# Target volume per atom: candidates among crystals that contain nickel

The task is to find a volume per atom of 12.41 Å³, within 0.10 Å³, among 8 crystals that contain nickel. Candidates are calculated one at a time using EAM in LAMMPS 22 Jul 2025. The table below lists the mean atomic mass of each candidate, which is already known:

| candidate | mean atomic mass (u) |
|---|---|
| NiCu5AgPt (Pmm2) | 84.9 |
| Fe4Ni3Pt (Cmmm) | 74.3 |
| Al2NiPt5 (I4/mmm) | 136.0 |
| NiCu3 (Fm-3m) | 62.3 |
| Ta8Co3Ni (P422) | 140.3 |
| Fe2CoNi (I4/mmm) | 57.3 |
| Fe3NiPdPt (Pmm2) | 88.0 |
| TiFeNi3Pt3 (P-4m2) | 108.1 |

Candidates are chosen using a trend seen in earlier results for crystals that contain nickel. Those with a higher mean atomic mass mostly show a larger volume per atom. Starting with TiFeNi3Pt3, we obtain 12.94 Å³. Since the value is above the target, we turn to Fe3NiPdPt, with a lower mean atomic mass of 88.0 u. It returns 12.46 Å³. This crystal falls within the tolerance and is therefore the match. The search took two runs.